Task: find the biaxial strain in the (110) plane at which NaInO (P4/mmm) has a volume per atom of 17.13 Å³ ± 0.03 Å³, using PBEsol in VASP 6.6.1. The available settings are 0, +0.75, +1.5 and +2.25 %, and no others.

The run at +0.75 % comes first and returns 16.77 Å³. The current result is too low. Because stretching a crystal usually gives it more volume, the step goes to +1.5 %. It gives 16.95 Å³. A straight line through the last two results points to roughly +2.25 %. We take +2.25 %, the nearest setting available, and get 17.13 Å³. That meets the target 17.13 Å³ within the tolerance. Search complete after three runs.

Table of the runs described above, in the order made:

```
strain (%)  volume per atom (Å³)
0.75                       16.77
1.5                        16.95
2.25                       17.13
```